Using PBE in SIESTA, we will search for the biaxial strain in the (010) plane at which the volume per atom of BaV2Cu3H2O10 (C2/m) comes to 12.14 Å³, allowing a deviation of 0.02 Å³. In this tutorial, the only settings we can run are -1, 0, +1 and +2 %.

To begin, a run at 0 % yields 12.01 Å³.
So far the value is too low. Since stretching a crystal usually gives it more volume, the next setting should lie on the side this points to, so we try +1 %. It gives 12.10 Å³.
The direction was right, yet the step was too small. Going on to +2 % gives 12.21 Å³.
No setting gives a result within the tolerance. The two neighbours +1 % and +2 % have results on either side of the target of 12.14 Å³, and +1 % is the closer of them with 12.10 Å³. A straight line between the two results would meet the target at about +1.4 %.

To keep track of what we did, the next table gathers each run in the order it was made.

| strain (%) | volume per atom (Å³) |
|---|---|
| 0 | 12.01 |
| 1 | 12.10 |
| 2 | 12.21 |